This search asks at which biaxial strain in its plane the film height of PtS2 (single layer) reaches 2.44 Å, within 0.01 Å. rSCAN calculations in GPAW answer it. A run is possible at 0, +1.2, +2.4 and +4.8 %, and at no setting in between or beyond.

The search begins at 0 %, which gives 2.48 Å. A value that is too high at the outermost setting leaves only one direction open. The search therefore tries +2.4 % next and obtains 2.39 Å. A straight line through the two latest runs hits the target at roughly +1.1 %. At +1.2 %, the nearest available setting, the result is 2.44 Å. With this result inside the tolerance, the search is complete.